**Share of Pt replaced by Au as a control on the volume per atom of Pt (fcc)**

Using PET-OMAD-S in UPET, we searched for the share of Pt replaced by Au giving a volume per atom of 14.9 Å³ for Pt (fcc), to within 0.1 Å³. Only the settings 0, 25, 50, 75 and 100 % were accessible to the calculations.

A first run at 50 % gave 15.9 Å³. The result exceeded the target. To find the direction, a second run followed at 100 %, which gave 16.9 Å³. Since the step had gone in the wrong direction, we tried 25 % on the other side and obtained 15.5 Å³. The previous step fell short, so 0 %, further along, came next. It gave 15.0 Å³. It was within the tolerance, so the search stopped there.